**Which isotropic strain brings the shortest interatomic distance of W (bcc) to a set value?**

For W (bcc), find the isotropic strain that gives a shortest interatomic distance of 2.848 Å, to within 0.010 Å. You compute each setting with r2SCAN in the unnamed plane-wave code. For this task, you pick your runs from -3.46, -2.54, -2.19, -0.74, -0.7, 0, +2.55, +3.54 and +4.51 % and from nothing else.

The first run, at 0 %, gives 2.745 Å. The current value is too low. From physics we know that stretching the lattice lengthens the bonds, so +3.54 % is the sensible next choice. It yields 2.842 Å. With this result the search is complete.